### The strain along [001] under uniaxial stress at which Sr2NbAlO6 (P4/mmm) reaches the wanted density

The aim was a density of 5.40 g/cm³ for Sr2NbAlO6 (P4/mmm), within 0.01 g/cm³, by adjusting the strain along [001] under uniaxial stress. All runs were PBEsol calculations in Quantum ESPRESSO. The calculations can only be run at -2, -1, 0, +1 and +2 %.

To begin with I did a run at -1 % and got 5.46 g/cm³. Because stretching a crystal usually lowers its density, a value that is too high tells you which side of the range to search. I therefore went to +1 % and got 5.40 g/cm³. So +1 % does the job, giving 5.40 g/cm³ against the target of 5.40 g/cm³, and it took two runs.